The minimum direct gap of 8 crystals of space group P6_3mc that contain carbon is computed candidate by candidate at the WC level in GPAW until a value of 0.92 eV within 0.02 eV is obtained. The crystal structures were not relaxed in these calculations but taken from a prior relaxation with PBE.

The table below lists the previously known mean atomic mass of each candidate.

```
candidate  mean atomic mass (u)
NbInC2                     57.9
ZrSiC2                     35.8
HfSiC2                     57.6
NbGaC2                     46.7
NbTlC2                     80.3
TiSiC2                     25.0
SiC                        20.0
NbAlC2                     36.0
```

Among crystals of space group P6_3mc that contain carbon, a smaller minimum direct gap has mostly been found together with a higher mean atomic mass in earlier work. The selection is guided accordingly.

Calculation of the first candidate, NbTlC2, gives 0.40 eV.

As the result is too low, NbInC2 is calculated next, its mean atomic mass of 57.9 u being lower. It yields 0.92 eV.

With this value, the target of 0.92 eV is reached, and this crystal was taken as the answer after two runs.